Candidate by candidate, mBJ calculations in VASP test 10 crystals that contain gallium for an effective electron mass within 0.02 mₑ of 0.19 mₑ. The structures come from an earlier relaxation with r2SCAN.

The following table collects the band gap of each candidate, as known from earlier calculations.

```
candidate              band gap (eV)
Ga2CdS4 (I-4)                  3.526
Al2GaB3N6 (P3m1)               4.597
Al2GaInO6 (Cm)                 4.064
AlGa2Sb3 (Cm)                  0.925
GaBO3 (R-3c)                   6.352
AlGa3PN3 (Pm)                  0.838
Mg2GaAgSe2S2 (Pmn2_1)          2.975
Sc2AlGaO6 (P-6m2)              5.266
Ga2InSb3 (Imm2)                0.511
Al3GaO6 (Cm)                   5.786
```

For crystals that contain gallium, earlier results link the two properties: where the band gap is larger, the effective electron mass is mostly larger too. That pattern steers the search.

First up is Al2GaB3N6, yielding 0.70 mₑ. Since the value lies above the target, we choose AlGa3PN3 for its smaller band gap, 0.838 eV. Its result is 0.22 mₑ. Drawing a straight line through the latest two points, we expect the target at a band gap of about 0.603 eV. Ga2InSb3, with 0.511 eV, is the nearest choice and returns 0.03 mₑ. For a crystal that meets the target of 0.19 mₑ, the results and the search rule call for a band gap from 0.511 eV to 0.838 eV. That is where the search stops, because no untried candidate falls in the range. The closest value so far, 0.22 mₑ, belongs to AlGa3PN3.